Target: a mean nearest-neighbour distance of 2.2361 Å for HfTaNb2C4 (Cmmm), within 0.0005 Å, reached by adjusting the pressure. Each run is an r2SCAN calculation in VASP 6.6.1. Calculations are possible at 0, 1.5, 3 and 4.5 GPa and at no other setting.

At 4.5 GPa, the first result is 2.2326 Å.

So far the result is too low. It is known that pressure usually brings the atoms closer together. The next setting was therefore 3 GPa, which gave 2.2360 Å.

The target of 2.2361 Å is met within the tolerance. The search is complete after two runs.